Finding the biaxial strain in the (001) plane that gives Na2CO3 (C2/m) a target band gap

This work finds, by PBEsol calculations with the unnamed code, the biaxial strain in the (001) plane for which the band gap of Na2CO3 (C2/m) equals 3.894 eV to within 0.009 eV. The accessible settings are limited to -1.5, 0, +1.5 and +3 %.

Starting from 0 %, the result is 3.949 eV. The value exceeds the target. Since a single run gives no direction, we try -1.5 % next, obtaining 3.964 eV. Reversing direction, we run at +3 % and obtain 3.874 eV. The linear estimate from the last two runs is about +2.0 %. At +1.5 %, nearest to it, the result is 3.918 eV. For the target of 3.894 eV, the two neighbouring settings +1.5 % and +3 % give results on either side, both outside the tolerance. Closest among them is +3 %, with 3.874 eV. Drawing a straight line between the two results gives about +2.3 %.